### Finding a desired substitution energy among lithium-doped crystals

The goal is a substitution energy of 0.9 eV, within 0.1 eV. We test 8 lithium-doped crystals one by one, using rev-vdW-DF2 in VASP 6.6.1. Earlier calculations give the change in volume per atom of each candidate:

```
candidate,crystal structure,defect,change in volume (%)
Zn3In2S6,P3m1,"Li-doped, cell of 33 atoms",0.0
GeSb2S4,R3m,"Li-doped, cell of 28 atoms",-1.2
CuSn3O4,P4mm,"Li-doped, cell of 32 atoms",-0.5
ScGeSbTe4,R3m,"Li-doped, cell of 28 atoms",-1.3
SnSe2,CdI2 type,"Li-doped, cell of 27 atoms",-6.8
ZnCdHgS3,C2,"Li-doped, cell of 24 atoms",-0.7
MgZnCl4,P-4m2,"Li-doped, cell of 24 atoms",-1.4
CdSiGe2Te5,P3m1,"Li-doped, cell of 36 atoms",-1.5
```

Earlier results for lithium-doped crystals show that a larger change in volume per atom mostly goes with a lower substitution energy. This guides the choice. The search begins with Li-doped CuSn3O4, which gives -2.5 eV. Since the value is too low, we try Li-doped SnSe2. Its change in volume per atom of -6.8 % is smaller. The result is 0.9 eV. Li-doped SnSe2 meets the target of 0.9 eV with 0.9 eV. This took two runs.